## Target volume per atom among crystals of space group Cmce

Target: a volume per atom of 29.4 Å³ within 0.7 Å³, among 12 crystals of space group Cmce. Each candidate is calculated in turn with MACE-MPA-0 in MACE. The mean atomic mass of each candidate is already known:

```
candidate  mean atomic mass (u)
PdGe2                      83.9
Ba3AlAs3                   94.8
LaSn2                     125.4
MgHfO3                     50.2
PtGe2                     113.4
La2Ni3                     90.8
LaTeO                      94.2
CoGe2                      68.1
SnBi                      163.8
Ag2Se                      98.2
LaSeO                      78.0
Ca2OsO4                    47.8
```

The choice is guided by earlier results for crystals of space group Cmce: where the mean atomic mass is higher, the volume per atom is mostly larger as well.

1. The search starts with Ca2OsO4, whose volume per atom comes out as 12.8 Å³.
2. The result is too low, so LaSn2 follows, with a higher mean atomic mass of 125.4 u. It yields 29.7 Å³.

The value falls inside the tolerance, so the search stops with this crystal.